Screening crystals of three elements for a given maximum zone-centre phonon frequency without LO shift

Which of these 12 crystals of three elements has a maximum zone-centre phonon frequency without LO shift of 406 cm⁻¹, within 20 cm⁻¹? We calculate the maximum zone-centre phonon frequency without LO shift with HSE06 in the unnamed plane-wave code, one candidate at a time. To guide the search we use the mean atomic mass, already known for each candidate and listed below.

| candidate | mean atomic mass (u) |
|---|---|
| NbRhIr2 (P4/mmm) | 145.1 |
| V2Zn5Al (C222) | 57.0 |
| Ba2GeO4 (I4/mmm) | 58.8 |
| Y3GaO (Pm-3m) | 70.5 |
| V2GaC (R3m) | 45.9 |
| SiPbAs2 (I-42d) | 96.3 |
| NiIrSi2 (Pmc2_1) | 76.8 |
| V6GeSn (Pm-3) | 62.1 |
| IrRuO4 (Cmmm) | 59.5 |
| SrGa2Pt3 (P6/mmm) | 135.4 |
| Hf2AlC (R-3m) | 99.0 |
| Sr2SiO4 (I4/mmm) | 38.2 |

Among crystals of three elements, a higher mean atomic mass has mostly gone with a lower maximum zone-centre phonon frequency without LO shift in earlier results. This tells us where to look first.

For NiIrSi2, our first candidate, the calculation gives 455 cm⁻¹. Too high. We therefore choose SiPbAs2, with a higher mean atomic mass of 96.3 u, and obtain 410 cm⁻¹. This crystal meets the target of 406 cm⁻¹ within the tolerance, so it is the one we were looking for. The search took two runs.